**Ba2TaBiO6 (C2/m): strain along [001] under uniaxial stress for a specified band gap**

For Ba2TaBiO6 (C2/m), the strain along [001] under uniaxial stress giving a band gap of 3.78 eV, within 0.01 eV, is located through G0W0@HSE06 calculations in VASP 6.6.1. Geometries come from an earlier relaxation with HSE06. Permitted settings for the runs are -0.75, 0, +0.75 and +1.5 %. Intermediate values are not available.

Run 1 is at +1.5 %: 3.73 eV. The opening run at the end of the available range fell short of the target. With one side excluded, 0 % is tried next. It gives 3.84 eV.

A straight line through the last two runs reaches the target near +0.82 %. The nearest available setting, +0.75 %, gives 3.78 eV. This is close enough to 3.78 eV. The search is complete.